Calculations with PBEsol in GPAW are used to find which of 12 crystals that contain oxygen has a density of 2.159 g/cm³. Candidates are taken one by one, and a deviation of up to 0.100 g/cm³ is accepted.

The table below gives the mean atomic mass of each candidate, known in advance.

```
candidate	structure	mean atomic mass (u)
KLaHfSnO6	F-43m	57.1
YAlO3	R-3	32.8
LuTaO4	Cmmm	70.0
NaInCu2O4	Amm2	41.1
MgZn3Cd4O8	P1	49.9
TiGeO4	F-43m	30.7
ScAgO2	R-3m	46.2
InFe3O6	R3	37.8
SrWO4	I4_1/a	55.9
NaSbO3	P4/mbm	38.5
GePb2O6	C2	64.8
KTi2BiO6	Pmm2	44.0
```

In crystals that contain oxygen, as earlier results show, the density mostly rises with the mean atomic mass: a higher mean atomic mass goes with a higher density. This guides the search. For a start, YAlO3 is taken. Its density is 4.856 g/cm³. Since the value is too high, TiGeO4 is chosen next for its lower mean atomic mass, 30.7 u. It gives 2.224 g/cm³. This crystal meets the target, which ends the search after two runs.